## Finding the pressure that gives Au2Bi (cubic Laves) a target mean nearest-neighbour distance

At which pressure does the mean nearest-neighbour distance of Au2Bi (cubic Laves) reach 2.959 Å, within 0.001 Å? We answer this with PET-OMAD-S calculations in UPET 0.3.1. The choice of setting is limited to 0, 0.5, 1 and 1.5 GPa.

The search begins at 0 GPa, which gives 2.967 Å.

So far the value is too high. We know that pressure usually brings the atoms closer together. The search therefore moves to 1 GPa and obtains 2.959 Å. The result meets the target of 2.959 Å within the tolerance. The search ends after two runs.